**Selecting from crystals that contain lead by band gap**

Which of 10 crystals that contain lead has a band gap of 0.461 eV, within 0.080 eV? The band gap is calculated for one candidate at a time with PBE+D3(BJ) in CP2K. From earlier calculations, the formation energy of every candidate is already known, as listed below.

\begin{tabular}{lrr}
\hline
candidate & structure & formation energy (eV/atom) \\
\hline
Li2GePbTe4 & I-4 & -0.34 \\
ZnPbTe2 & P-4m2 & -0.18 \\
BaSn2PbO6 & Pmm2 & -1.78 \\
Ag2SnPbSe4 & I-4 & -0.18 \\
RbPbIBr2 & P4/mmm & -1.36 \\
Ba2SnPbCl8 & P4mm & -1.91 \\
Li2GePbS4 & I-4 & -0.83 \\
Li2GePbSe4 & I-4 & -0.62 \\
SnPbTeO2 & I4mm & -0.87 \\
Cs2Pb2BrCl5 & I4/mmm & -1.65 \\
\hline
\end{tabular}

Guiding the choice is a trend seen in earlier results for crystals that contain lead: a higher formation energy mostly goes with a smaller band gap. A first calculation, for ZnPbTe2, yields a band gap of 0.233 eV. The next candidate, Li2GePbTe4, has a lower formation energy (-0.34 eV/atom), as the last result was too low. It gives 0.000 eV. The result for Li2GePbTe4 moved away from the target, against the rule of thumb, so the formation energy is not all that counts. The search continues. Since the result is too low, the next candidate has a lower formation energy. Li2GePbSe4, with -0.62 eV/atom, gives 0.486 eV. This is the crystal that was looked for, and the search ends here.